We searched 8 crystals of space group Pn-3m for a formation energy of -0.1161 eV/atom (within 0.0100 eV/atom). The formation energy of each candidate was computed in turn with r2SCAN in GPAW.

Below, the candidates are listed together with their known mean atomic mass.

```
candidate,mean atomic mass (u)
Pd2Si3Ge,61.6
Cd3Sb2,116.2
Hg3P2,132.7
Hg3Sb2,169.1
Zn3As2,69.2
CuAg2Au3Sn2,138.5
Cd3As2,97.4
Cd3P2,79.8
```

Among crystals of space group Pn-3m, a higher mean atomic mass has mostly gone together with a higher formation energy in earlier results. This trend guides which candidate we try next. For Hg3Sb2, the first candidate, we obtain 0.2340 eV/atom. The value lies above the target, so we move to Cd3P2, whose lower mean atomic mass of 79.8 u should help. It gives 0.0543 eV/atom. This is too high, so we turn to a crystal with a lower mean atomic mass: Pd2Si3Ge, whose mean atomic mass is 61.6 u. It gives -0.1179 eV/atom. The result falls within the tolerance, so this is the crystal the search was after.